Finding the strain along [1-100] under uniaxial stress at which CrMo3N4 (P-3m1) reaches a target uniaxial stress

Our aim is to find the strain along [1-100] under uniaxial stress at which CrMo3N4 (P-3m1) has a uniaxial stress of 5.3 GPa, within 0.7 GPa. To this end we carry out a series of r2SCAN calculations in the unnamed code. In answering this, we are restricted to the settings at which a run can be made, namely -1.6, -0.8, +0.8 and +1.6 %.

At -1.6 %, the first calculation gives a value of -8.4 GPa. To correct a value that is too low, we use the fact that more stretching needs more tensile stress. It points to -0.8 % as the next setting, for which we find -4.1 GPa. A linear estimate from the last two runs places the target near +0.95 %. The nearest setting we can use is +0.8 %, and there the calculation gives 3.9 GPa. The last step went in the right direction but not far enough, so we move further on, to +1.6 %. It gives 7.6 GPa. No available setting meets the target of 5.3 GPa. It lies between the results for +0.8 % and +1.6 %, which are neighbours, but both miss the tolerance. Of these, +0.8 % comes closest with 3.9 GPa, and linear interpolation places the target at about +1.10 %.